We look for a crystal among 13 crystals that contain ruthenium whose mean nearest-neighbour distance is 2.03 Å, within 0.02 Å. The mean nearest-neighbour distance is calculated with PBEsol, using the unnamed code, for one candidate after the other. We already have the mean atomic mass for all candidates, as listed below.

```
candidate       structure  mean atomic mass (u)
Ti3Ru2Mo           P4/mmm                    74
CoNiRuGe6            Imm2                    73
AlRu2Mo           Heusler                    81
PtRu9               P-6m2                   110
Sr2RuPbO6            I4/m                    58
TiIrRuW              P4mm                   131
Ti3Al3Co2IrRu3       Imm2                    70
FeRuTeC            Pmn2_1                    74
AlRu2W            Heusler                   103
V5Ru                 Cmmm                    59
Mn2PtRuP2          Pmn2_1                    78
Cu2AgRu            P4/mmm                    84
CrRu3N4             P-6m2                    51
```

Earlier results for crystals that contain ruthenium show that those with a higher mean atomic mass mostly have a larger mean nearest-neighbour distance. We use this to guide the choice of the next candidate. We begin with AlRu2Mo. Its mean nearest-neighbour distance comes out as 2.62 Å. Too high. The next choice is CrRu3N4, with a lower mean atomic mass of 51 u, and it yields 2.03 Å. This crystal is the one we were looking for, so the search ends after two runs.